Target: a volume per atom of 15.09 Å³ for LiZnAs (half-Heusler), with a tolerance of 0.10 Å³. The setting to vary is the pressure, and the calculations use PBEsol+D3 in SIESTA. We can only run the calculations at 0, 4, 8, 12 and 16 GPa.

We start at 0 GPa and get 16.46 Å³. So far the result is too high. We know that pressure lowers the volume per atom, so the next run uses 8 GPa. It gives 15.02 Å³. That is within the tolerance, and the search ends after two runs. For exactly 15.09 Å³, interpolation between the runs suggests a setting of about 7.61 GPa.